To find the biaxial strain in the (001) plane at which the maximum zone-centre phonon frequency without LO shift of B2AsN (P-4m2) comes to 824.02 cm⁻¹ (within 0.70 cm⁻¹), I ran PBEsol calculations in GPAW. Settings other than 0, +0.5, +1 and +1.5 % could not be run, so only those values are covered.

A first run at 0 % yields 837.46 cm⁻¹. With the first run at the end of the range already too high, the search could only move one way. Running +1 % gave 828.57 cm⁻¹.

From a linear estimate through the last two runs, the target should be near +1.51 %. The closest available setting, +1.5 %, gives 824.19 cm⁻¹. With that, the target is met within tolerance and no further runs are needed.

For reference, this table lists every run from the steps above, in order.

\begin{tabular}{lr}
\hline
strain (\%) & max. phonon at Γ, no LO shift (cm⁻¹) \\
\hline
0 & 837.46 \\
1 & 828.57 \\
1.5 & 824.19 \\
\hline
\end{tabular}